Finding the share of Al replaced by In that sets the Young's modulus of AlFeCo2 (Heusler)

Which share of Al replaced by In brings the Young's modulus of AlFeCo2 (Heusler) to 242 GPa within 8 GPa? Runs with r2SCAN in the unnamed code answer this. The search is limited to 0, 33.3, 66.7 and 100 %. Runs at other settings are not possible.

Starting at 33.3 % yields 259 GPa.

Above target. With only one run the direction is unclear, so we test 66.7 %, which gives 221 GPa. We found no setting within the tolerance. The target of 242 GPa lies between the values for 33.3 % and 66.7 %. Of these, 33.3 % is closer, at 259 GPa. Interpolating between the two gives roughly 48 %.